Among 11 films with (110) faces that contain selenium, we look for one with an ionisation energy of 5.7 eV, within 0.1 eV, calculating the ionisation energy with PBEsol in Quantum ESPRESSO for one candidate at a time. For reference, the table below lists the mean nearest-neighbour distance of each candidate, taken from earlier calculations.

```
candidate       crystal structure                     film  mean nearest-neighbour distance (Å)
ZnSe(110)             zinc blende                    8.0 Å                                 2.39
LiAsSe2(110)                 C2/m                    5.4 Å                                 2.44
Hg2SeS(110)                Pmc2_1                    7.4 Å                                 2.51
Sb4Te3Se3(110)                P-1                    7.0 Å                                 2.69
Sn4PbSe5(110)              I4/mmm                    9.0 Å                                 2.91
Pb2TeSe(110)               Pmc2_1                    6.3 Å                                 2.90
SnSe(110)               rock salt                    8.4 Å                                 2.77
Na2Se(110)           antifluorite                   19.4 Å                                 2.90
Hg3SeS2(110)                    –  12 Å, Se at the surface                                 2.51
Cd2SeS(110)                P4/mmm                    5.5 Å                                 2.65
Pb5Se4S(110)               I4/mmm                   12.1 Å                                 2.86
```

Among films with (110) faces that contain selenium, a larger mean nearest-neighbour distance has mostly gone together with a lower ionisation energy in earlier results. This trend guides which candidate we try next.

1. For Na2Se(110), the first candidate, we obtain 4.6 eV.
2. The result falls short of the target, which points to a smaller mean nearest-neighbour distance. We therefore take LiAsSe2(110) (2.44 Å) and obtain 5.2 eV.
3. The value lies below the target, so we move to ZnSe(110), whose smaller mean nearest-neighbour distance of 2.39 Å should help. It gives 5.7 eV.

This is within the tolerance of the target value, so this crystal is the one we were looking for, found after three runs.